The goal was to identify which of 8 films that contain magnesium has a surface energy of 0.746 J/m² to within 0.030 J/m². For this purpose, the surface energy was calculated with PBE in the unnamed plane-wave code, one candidate after another.

The candidates and their mean nearest-neighbour distance, taken from earlier calculations, are summarised in the following table.

```
candidate,crystal structure,film,mean nearest-neighbour distance (Å)
Li2Mg(100),Cmcm,4.9 Å,3.0071
MgTiO3(0001),R-3,18.7 Å,1.8864
MgCd4Te4S(010),Cm,6.9 Å,2.6896
Mg4TeSe3(11-20),R3m,6.5 Å,2.5665
MgZnCdO3(11-20),P3m1,9.4 Å,2.0341
Mg2ZnSi3N6(010),Cm,13.8 Å,1.7791
MgAlInO4(11-20),R3m,5.0 Å,1.9141
Mg5TeSe3S(100),Imm2,6.4 Å,2.5320
```

Since earlier results for films that contain magnesium show that a lower surface energy is mostly found where the mean nearest-neighbour distance is larger, the search was directed accordingly.

For the first candidate, MgCd4Te4S(010), we obtain a surface energy of 0.250 J/m².

As the value lies below the target, the search continued with MgZnCdO3(11-20), which has a smaller mean nearest-neighbour distance of 2.0341 Å and gives 1.243 J/m².

This is above the target, so we turned to a crystal with a larger mean nearest-neighbour distance, namely Mg5TeSe3S(100) (2.5320 Å), which gives 0.440 J/m².

The search does not yield a crystal with the desired properties. On the basis of the results already in hand and the rule that directed the choice of candidates, such a crystal would have a mean nearest-neighbour distance from 2.0341 Å to 2.5320 Å, but none of the untried candidates lies in this range. The nearest approach to it came from Mg5TeSe3S(100), with 0.440 J/m².